Which of the crystals of space group R-3c has the wanted formation energy

Among 10 crystals of space group R-3c, which has a formation energy of −2.275 eV/atom? We accept a deviation of 0.100 eV/atom. The formation energy comes from PW91 calculations in SIESTA, one candidate at a time. From earlier calculations, the candidates have these mean nearest-neighbour distances:

```
candidate	mean nearest-neighbour distance (Å)
AlGaO3	1.8705
Ni3C	1.8871
YAlO3	1.9786
Sr3LiTaO6	2.1696
LiNbO3	2.0001
Sr3LiNbO6	2.1723
Ni3B	1.9306
AlInO3	1.9676
Sr3LiSbO6	2.1947
LaLuO3	2.2407
```

Among crystals of space group R-3c, those with a larger mean nearest-neighbour distance mostly have a lower formation energy, according to earlier results. The search follows this.

Ni3B is tried first. Its formation energy is −0.118 eV/atom. The value is too high. Next comes Sr3LiTaO6, whose mean nearest-neighbour distance is larger, at 2.1696 Å. It gives −3.096 eV/atom. That is too low. So we take a crystal with a smaller mean nearest-neighbour distance: LiNbO3, at 2.0001 Å. It gives −2.654 eV/atom. The value is too low. Next comes AlInO3, whose mean nearest-neighbour distance is smaller, at 1.9676 Å. It gives −2.269 eV/atom. This is the crystal we looked for.